Finding the pressure that gives AlBN2 (Amm2) a desired lattice parameter b

This section seeks the pressure at which AlBN2 (Amm2) attains a lattice parameter b of 2.759 Å, to within 0.001 Å, using PBE+D3(BJ) as implemented in VASP 6.6.1. Calculations are available only at 0, 2, 4 and 6 GPa, so the answer can be given only in terms of these settings.

The search begins at 2 GPa, where the calculation yields 2.765 Å.
The value obtained so far is too high, and since pressure usually shortens the lattice parameters, the next run was placed at 6 GPa, which gave 2.752 Å.
From a straight line through the last two results, the target should be reached at about 3.8 GPa, and the run at the nearest available setting, 4 GPa, yields 2.758 Å.
With this value inside the tolerance, the search is complete, having taken three runs in total.